The question was which of 13 films with (11-20) faces had an ionisation energy of 5.8 eV, within 0.1 eV. The ionisation energy was calculated for one candidate at a time with PBE in Quantum ESPRESSO.

Earlier calculations had given the band gap for each candidate, listed in the table below.

```
candidate           crystal structure              film  band gap (eV)
Sn2Pb3Se3S2(11-20)               R-3m             6.4 Å           0.29
Cd5Se4S(11-20)                    R3m             4.3 Å           1.92
GaIn2As3(11-20)                  P3m1             4.3 Å           1.50
CuInS2(11-20)                    P3m1             3.9 Å           1.05
SiGeSn2(11-20)                   P3m1   8.6 Å, H-capped           0.89
LiAlO2(11-20)                    R-3m             5.7 Å           3.51
Li3LaSeC(11-20)                  P3m1             4.0 Å           0.50
Ge(11-20)                    P6_3/mmc  16.2 Å, H-capped           0.54
K4BeAsP(11-20)                    R3m             5.7 Å           0.52
CaGa2P2(11-20)               P6_3/mmc             3.9 Å           0.68
ScZnInO4(11-20)                   R3m             6.9 Å           1.79
BaCaF4(11-20)                    R-3m             8.4 Å           5.50
Na3Li3Sb2(11-20)                 P3m1             5.1 Å           0.43
```

The choice of candidates followed earlier results for films with (11-20) faces, in which a larger band gap mostly came with a higher ionisation energy.

ScZnInO4(11-20) was calculated first. Its ionisation energy was 5.5 eV. The result was too low, so a crystal with a larger band gap was taken next: Cd5Se4S(11-20), whose band gap is 1.92 eV. It gave 5.8 eV. This was the crystal sought, and the search ended after two runs.